# GeSb2Te3Se (Imm2): finding the pressure that gives the wanted lattice parameter a

For GeSb2Te3Se (Imm2), at which pressure does the lattice parameter a come to 5.88 Å within 0.01 Å? This is settled by r2SCAN calculations in VASP 6.6.1. We can run at 0, 1, 2 and 3 GPa and at no other settings.

The first run, at 0 GPa, gives 5.94 Å. Because pressure usually shortens the lattice parameters, and the current value is too high, 1 GPa is the setting to try next. It gives 5.91 Å. By a linear estimate the target sits at about 2.0 GPa, so the next run is at the nearest available setting, 2 GPa. Result: 5.88 Å. Inside the tolerance, so no further runs are needed. Three runs in all.